This search looked for the biaxial strain in the (001) plane that brought the volume per atom of MnAl2FeSn2 (P-4m2) to 16.03 Å³, with a tolerance of 0.04 Å³, using PBEsol in VASP. Runs were possible only at the following settings: -3.6, -2.4, -1.2 and 0 %.

The first run, at -1.2 %, gave 16.29 Å³. At this point the result was too high. It is known that stretching a crystal usually gives it more volume. The search therefore moved to -2.4 %, which gave 16.01 Å³.

This met the tolerance, and no further runs were needed. In total, two runs were made. Interpolated between the runs, the setting for exactly 16.03 Å³ was about -2.31 %.